Which of 11 crystals that contain niobium has an effective electron mass of 1.115 mₑ, within 0.100 mₑ? Candidates were calculated one at a time with LAK in VASP 6.6.1. Before these calculations, the structures had been relaxed with r2SCAN.

Values of the band gap from earlier calculations are given below for all candidates.

| candidate | structure | band gap (eV) |
|---|---|---|
| NbV3O10 | Pm | 1.6 |
| YNbNi2Sn2 | R3m | 0.5 |
| AgNbO3 | R-3c | 1.7 |
| NbTlS3 | Pnma | 0.8 |
| LaNbSn2O6 | R-3 | 2.5 |
| LuYTaNbO8 | P2 | 4.1 |
| YScTaNbO8 | P2 | 4.3 |
| Y2TaNbO8 | P2 | 4.1 |
| Sc2TaNbO8 | P2 | 4.3 |
| Rb2TaNbO6 | Pmm2 | 2.9 |
| Nb2GaInO8 | P2 | 3.8 |

For crystals that contain niobium, a larger band gap had mostly gone with a larger effective electron mass in earlier results, and this was used to decide which candidate to try.

For LuYTaNbO8, the first candidate, the effective electron mass came out as 3.567 mₑ.

This was too high, so a crystal with a smaller band gap came next: NbTlS3, whose band gap was 0.8 eV. It gave 0.829 mₑ.

Since the value fell short of the target, NbV3O10, with its larger band gap of 1.6 eV, was taken next, giving 1.308 mₑ.

Search stopped after three runs. The results and the guiding rule placed the band gap of the wanted crystal between 0.8 eV and 1.6 eV. No candidate left untried had a band gap in that interval. Closest result: NbV3O10, with 1.308 mₑ.